We want the volume per atom of MgZnO2 (P3m1) at 11.67 Å³, within 0.03 Å³. Calculations with rSCAN in VASP 6.6.1 tell us which biaxial strain in the (0001) plane achieves this. Here the calculation accepts only a few settings, namely -1.5, 0, +1.5 and +3 %.

At 0 %, our first run yields 11.77 Å³.

The value so far is too high. Since stretching a crystal usually gives it more volume, we move to -1.5 %, which gives 11.60 Å³.

No available setting meets the tolerance. The target of 11.67 Å³ falls between -1.5 % and 0 %, of which -1.5 % comes closer with 11.60 Å³. Interpolating linearly between them, we expect the target at roughly -0.9 %.